We look for the biaxial strain in the (0001) plane at which GaInP2 (R3m) has a band gap of 0.61 eV. A deviation of up to 0.02 eV is accepted. Each run is an LDA calculation with GPAW. Only the settings -1.5, 0, +1.5 and +3 % are available for runs.

We start at +3 %. The result is 0.47 eV. The opening run used one end of the settings. Its value is below what we want. Only the settings on one side can help now. With +1.5 %, the result is 0.60 eV. The result falls within the tolerance. The search is done, with two runs in total.